The band gap of Al3As2P (I-4m2) as a function of strain along [100] under uniaxial stress

Calculations with PBE+D3(BJ), done in CP2K 2026.2, are used to find the strain along [100] under uniaxial stress at which the band gap of Al3As2P (I-4m2) comes to 1.551 eV, within a tolerance of 0.007 eV. For reference, the available settings are 0, +0.75, +1.5 and +2.25 %, and no others.

The search starts at +1.5 %, with a result of 1.460 eV.

With the value too low and only one point so far, we add a run at 0 %, which gives 1.548 eV. That is close enough to the target of 1.551 eV, and the search stops here.